One candidate at a time, PBE calculations in VASP 6.6.1 give the shear modulus of 14 crystals with the half-Heusler structure until one reaches 20.78 GPa, within 3.00 GPa. The mean nearest-neighbour distance of every candidate is known from earlier calculations and listed below.

| candidate | mean nearest-neighbour distance (Å) |
|---|---|
| LiAgS | 2.60 |
| YPtSb | 2.86 |
| NbFeSb | 2.58 |
| CoPdSi | 2.38 |
| HfNiSi | 2.50 |
| SrCuSb | 2.95 |
| CoMoSi | 2.40 |
| YCdPd | 2.89 |
| PtMoSi | 2.56 |
| AlInCu | 2.64 |
| AgHgO | 2.56 |
| TaNiSi | 2.45 |
| VCoSi | 2.35 |
| MnPtSb | 2.70 |

For crystals with the half-Heusler structure, a larger mean nearest-neighbour distance has mostly come with a lower shear modulus in earlier results, and the choice uses this.

The first candidate is SrCuSb. Its shear modulus comes out as 11.57 GPa.

Too low. A crystal with a smaller mean nearest-neighbour distance comes next: YPtSb, at 2.86 Å. It gives 47.46 GPa.

A straight line through the last two results puts the target at a mean nearest-neighbour distance of about 2.93 Å. Closest among those left is YCdPd (2.89 Å), which gives 18.42 GPa.

The search ends here, after three runs. This crystal is the one sought.